The task was to find the biaxial strain in the (100) plane that brought the mean nearest-neighbour distance of GaCuAsCl (I2_12_12_1) to 2.4028 Å, within 0.0006 Å. Calculations were done with PET-OMat-S in UPET. Only the settings -2.4, -1.6, -0.8 and 0 % were accessible to the calculations.

We started at 0 %, which gave 2.4068 Å.

The result so far was too high. It is known that stretching a crystal usually moves its atoms apart, so -0.8 % was chosen next and gave 2.4025 Å.

That result lay close enough to the target of 2.4028 Å, so no further runs were made.